# Finding the strain along [110] under uniaxial stress that gives Hf5CN4 (I4/mmm) a target volume per atom

The task is to find the strain along [110] under uniaxial stress at which Hf5CN4 (I4/mmm) has a volume per atom of 11.512 Å³, to within 0.020 Å³. The calculations use PET-OMat-S in UPET. Our choice is restricted to -4.5, -3, -1.5 and 0 %, because these are the only settings at which a run can be done.

The starting run at 0 % comes out at 11.839 Å³. At this point the value is too high. Recall that stretching a crystal usually gives it more volume. Following this, we move to -3 %, which gives 11.618 Å³. From the last two runs, a straight line suggests -4.4 %. We take the nearest available setting, -4.5 %, and obtain 11.505 Å³. This is close enough to 11.512 Å³, so the search is complete after three runs.